### Finding the biaxial strain in the (0001) plane that gives WC (WC type) the wanted maximum zone-centre phonon frequency without LO shift

Here the target is a maximum zone-centre phonon frequency without LO shift of 624.41 cm⁻¹ for WC (WC type), within 1.00 cm⁻¹, and the quantity we vary is the biaxial strain in the (0001) plane. Calculations are done with PET-OMat-S in UPET. Keep in mind that calculations are available only at -3, -2, -1 and 0 %, so the answer has to be one of these settings.

A first run at 0 % gives 613.09 cm⁻¹.
A value that is too low at an extreme setting leaves only one direction open. Accordingly, -1 % was examined next, and it gave 624.40 cm⁻¹.
This is within the tolerance, so the search stops here.